Determination of the pressure that yields a prescribed mean nearest-neighbour distance in LiCuCl2 (R-3m)

Calculations with PW91 in GPAW 26.7.0 are used to find the pressure for which LiCuCl2 (R-3m) attains a mean nearest-neighbour distance of 2.444 Å, to within 0.008 Å. The settings considered here are restricted to 0, 3, 6, 9 and 12 GPa.

The first run, at 0 GPa, yields 2.572 Å. It is known that pressure usually brings the atoms closer together. With the current value too high, the calculation was therefore repeated at 3 GPa, which yielded 2.524 Å. A linear estimate from the last two runs places the target near 8.0 GPa. The closest setting available is 9 GPa, and it yields 2.446 Å. This lies within the tolerance, and the search was concluded after three runs.